**The pressure at which Li2S (antifluorite) reaches a target mean nearest-neighbour distance**

We ask at which pressure the mean nearest-neighbour distance of Li2S (antifluorite) reaches 2.2323 Å within 0.0100 Å, and answer this with PBEsol calculations in VASP 6.6.1. We compute this quantity only at 0, 5, 10, 15 and 20 GPa.

A first calculation at 0 GPa gives 2.4486 Å.

With the current value too high, we turn to 5 GPa, because pressure usually brings the atoms closer together. This run yields 2.3704 Å.

A straight line through the last two runs reaches the target at about 13.8 GPa. The nearest available setting, 15 GPa, gives 2.2704 Å.

A linear estimate from the last two runs puts the target near 18.8 GPa, so we run at 20 GPa, the closest available setting, and obtain 2.2341 Å.

This run satisfies the tolerance and completes the search.